At which share of In replaced by Al does the lattice parameter c of ScInN2 (C2/m) come to 6.35 Å, within 0.02 Å? We answer this with LDA calculations in VASP 6.6.1. The settings we can compute are limited to 0, 33.3, 66.7 and 100 %.

We start at 100 %, which gives 5.96 Å. A first run at the outermost setting gave a value that was too low. The only way to go from there is toward the other end, so we tried 66.7 % next and got 6.11 Å. From a straight line through the two latest points, the target should lie near 13 %. At 0 %, the nearest available setting, we get 6.35 Å. With that, the result is within the tolerance and the search is done.